Among 11 crystals that contain niobium we look for a crystal whose density is 7.01 g/cm³ to within 0.10 g/cm³. Each candidate is calculated separately with PBEsol, using VASP. The mean atomic mass of each candidate is already known and listed below.

```
candidate    structure  mean atomic mass (u)
NbAg3            Fm-3m                104.13
Ti3NbCo8         P-4m2                 59.00
Ta3Nb3As2P4         Cm                 91.28
NbMnN           I4_1md                 53.95
Nb3Pt            Pm-3n                118.45
TaNbGa2O8           P2                 45.11
NbAg            P4/nmm                100.39
NbInPb2O6       P4/mmm                 71.81
Nb3WMo3            R3m                107.20
Nb4Cr4CN3         Amm2                 52.80
TiNbPb2O6         P4mm                 65.12
```

For crystals that contain niobium, earlier results indicate that a higher mean atomic mass mostly goes with a higher density. The search uses this relation. The first candidate is Nb3Pt. Its density comes out as 11.67 g/cm³. Since the value exceeds the target, we turn to a crystal with a lower mean atomic mass, TaNbGa2O8 (45.11 u). Its result is 7.05 g/cm³. With a result this close to 7.01 g/cm³, this crystal is the one looked for, and the search is complete.